# Matching a target Young's modulus among crystals of space group Pmm2

The target was a Young's modulus of 212.7 GPa, within 6.0 GPa, among 10 crystals of space group Pmm2. Each candidate was calculated separately with SevenNet-0+D3(BJ) in SevenNet 0.13.0. The following table gives the formation energy of the candidates, as found in earlier calculations.

```
candidate    formation energy (eV/atom)
Sr2ZrHfO6                         -3.40
Ti2BrN2Cl                         -1.63
Al2SbAs                           -0.25
WMo3S8                            -1.03
Ti2BrN2F                          -1.89
KLiTa2O6                          -2.73
NaLiTa2O6                         -2.70
YAgSO                             -1.67
KLaHf2O6                          -3.42
ThCa2HfBr12                       -1.94
```

Earlier results for crystals of space group Pmm2 had shown that those with a higher formation energy mostly had a lower Young's modulus. This guided the choice of candidates.

First, Sr2ZrHfO6 was calculated, giving 188.9 GPa.

Since the value was below the target, the search moved to a lower formation energy with KLaHf2O6, at -3.42 eV/atom, which gave 208.1 GPa.

This crystal met the tolerance, and the search stopped after two runs.